**Which thickness of a film with (110) faces gives AlCo (CsCl type) the wanted surface energy**

Question: for which thickness of a film with (110) faces is the surface energy of AlCo (CsCl type) equal to 2.115 J/m², within 0.001 J/m²? I settle it with calculations at the PBE level in GPAW. I can only carry out calculations at 4, 10.1, 16.2 and 22.2 Å and at no other setting.

The first run, at 10.1 Å, gives 2.141 J/m².

Since the result is too high and a single run shows no direction, I add a run at 16.2 Å. It yields 2.115 J/m².

This is within the tolerance, so the search ends here after two runs.